We sought the strain along [0001] under uniaxial stress at which the mean nearest-neighbour distance of MgZnO2 (R-3m) reaches 2.1065 Å, within 0.0007 Å. The mean nearest-neighbour distance was calculated with PBEsol in VASP 6.6.1. Only -2, -1, 0, +1 and +2 % are available as settings for the runs.

A first calculation at 0 % yields 2.1131 Å. The current result is too high. Because stretching a crystal usually moves its atoms apart, the search moved to -1 %, which gave 2.1097 Å. The linear estimate is -1.9 %. The nearest setting we can use is -2 %. It gives 2.1065 Å. The target was 2.1065 Å, and this result is within the tolerance. The search ended after three runs.